Finding the share of Se replaced by S that gives SnSe2 (single layer) a chosen ionisation energy

This search asks which share of Se replaced by S gives SnSe2 (single layer) an ionisation energy of 6.309 eV, with a tolerance of 0.030 eV. The answer comes from a series of calculations with LDA in SIESTA. Only 0, 37.5, 75 and 100 % are available as settings for the runs, and any answer must be chosen from among them.

Our first calculation, at 75 %, yields 6.560 eV.
That lies above the target, and one run alone cannot tell us the direction. A second run at 100 % gives 6.803 eV.
Using a straight line through the last two points, we estimate that the target lies at about 49 %. The run at 37.5 %, the nearest available setting, yields 6.302 eV.
That result is close enough to the target, 6.309 eV, and the search ends after three runs.

It helps to see the runs side by side, so the table that follows collects them in the order we ran them.

\begin{tabular}{lr}
\hline
share replaced (\%) & ionisation energy (eV) \\
\hline
75 & 6.560 \\
100 & 6.803 \\
37.5 & 6.302 \\
\hline
\end{tabular}